I searched for the share of C replaced by Ge at which the calculated mean nearest-neighbour distance of SiC (zinc blende) equals 2.143 Å within 0.030 Å. All runs used HSE12s in the unnamed code. Only a fixed set of settings could be run, namely 0, 25, 50, 75 and 100 %.

The first run, at 0 %, gave 1.878 Å.

Since the first result, taken at the outermost setting, was too low, only one direction was left to explore. The next run used 25 % and returned 1.988 Å.

A linear estimate from the last two results puts the target near 60 %. I used the closest available setting, 50 %, which gave 2.069 Å.

According to a linear estimate, the target lies at about 73 %. The run at 75 %, as close to this as the settings allow, gave 2.145 Å.

The result meets the target of 2.143 Å within the tolerance, which ended the search after four runs.